### Finding the strain along [001] under uniaxial stress that gives CdCoIrSi (P4mm) a chosen uniaxial stress

Which strain along [001] under uniaxial stress yields a uniaxial stress of 1.0 GPa (within 0.2 GPa) for CdCoIrSi (P4mm)? We answer with MACE-MPA-0 calculations in MACE. Runs are possible at -1, -0.5, +0.5 and +1 %, and at no other setting.

The first run, at -1 %, gives -1.7 GPa.

We know that more stretching needs more tensile stress. With the current value too low, this points to -0.5 %, which yields -0.9 GPa.

Through the last two results, a straight line hits the target near +0.69 %. At +0.5 %, the nearest setting we can use, we get 0.9 GPa.

With this run the target 1.0 GPa is met within the tolerance. The search is complete after three runs.

The following table collects the runs in the sequence in which they are carried out.

```
strain (%)  uniaxial stress (GPa)
-1                           -1.7
-0.5                         -0.9
0.5                           0.9
```